Finding the strain along [0001] under uniaxial stress that gives MgZnSe2 (R-3m) a chosen mean nearest-neighbour distance

For MgZnSe2 (R-3m), we search for the strain along [0001] under uniaxial stress at which the mean nearest-neighbour distance equals 2.6552 Å within 0.0006 Å. All runs use PBEsol in ABINIT 10.8.3. Only -3.6, -2.4, -1.2 and 0 % are available as settings for the runs.

A first run at 0 % returns 2.6641 Å.

We know that stretching a crystal usually moves its atoms apart. With the current value too high, this points to -1.2 %, which yields 2.6595 Å.

The last two runs, joined by a straight line, reach the target near -2.3 %. The run at -2.4 %, the nearest setting, returns 2.6550 Å.

The search ends at -2.4 %, where the value of 2.6550 Å meets the target, after three runs.